Value of biaxial strain in the (0001) plane giving a required mean nearest-neighbour distance for MnSe (rock salt)

Runs with PBEsol in Quantum ESPRESSO 7.5 determine at which biaxial strain in the (0001) plane the mean nearest-neighbour distance of MnSe (rock salt) comes to 2.6575 Å, within 0.0010 Å. Runs are possible only at the following settings: -1.5, -0.75, 0, +0.75 and +1.5 %.

Starting at 0 % gives 2.6494 Å. The current value is too low. It is known that stretching a crystal usually moves its atoms apart. The next setting is therefore +1.5 %, giving 2.6646 Å. By a straight line through the last two runs, the target lies near +0.80 %. At +0.75 %, the nearest available setting, the result is 2.6568 Å. That is close enough to the target, so the search stops here.